One at a time, 13 crystals that contain cadmium are examined with PBEsol in VASP to find a crystal whose lattice thermal conductivity at 300 K comes to 4.53 W/(m K), within 0.40 W/(m K). The table below lists the candidates together with their Debye temperature, as obtained in earlier calculations.

```
candidate	structure	elastic Debye temperature (K)
ZnCd2S3	I-4m2	251.49
MgCdS2	P-4m2	262.49
CdPb2Te2S	P-3m1	179.19
Cd2TeS	R3m	180.65
ZnCdHgTe3	Imm2	166.46
CdSiP2	I-42d	382.38
InCd2AgSe4	I-42m	178.69
CdS	P6_3mc	219.64
CdSnO3	R-3	359.81
Cd3Te2Se	Imm2	167.34
MgZnCdS3	P3m1	281.95
SrCd2As2	P-3m1	250.54
Zn2CdS3	I-4m2	296.64
```

Previous results for crystals that contain cadmium reveal that the Debye temperature and the lattice thermal conductivity at 300 K tend to rise together, those with a higher Debye temperature mostly having a higher lattice thermal conductivity at 300 K. This helps to narrow the search.

Calculated first, CdS has a lattice thermal conductivity at 300 K of 11.64 W/(m K).

The result exceeds the target, and the search turns to a lower Debye temperature. The choice is ZnCdHgTe3, at 166.46 K, which yields 2.05 W/(m K).

Linear estimation gives a Debye temperature of about 180.21 K for the target. Among the candidates left, Cd2TeS lies nearest at 180.65 K, and its result is 4.48 W/(m K).

This crystal fulfils the requirement, and no further candidates need to be examined.